Find, with PET-OMAD-S in UPET, the biaxial strain in the (001) plane that gives TiTa5Si3C3 (Cm) a density of 10.967 g/cm³ within 0.020 g/cm³. Runs can be made at -2.25, -1.5, -0.75 and 0 % only.

Start at −1.5 %, which gives 11.067 g/cm³. Because stretching a crystal usually lowers its density, a value that is too high calls for 0 %. Result: 10.914 g/cm³. Drawing a straight line through the last two results gives roughly −0.52 %. The closest setting, −0.75 %, yields 11.001 g/cm³. The search ends without a match. The results for −0.75 % and 0 % enclose 10.967 g/cm³, yet both miss the tolerance, −0.75 % being closer with 11.001 g/cm³. A straight line gives about −0.46 %.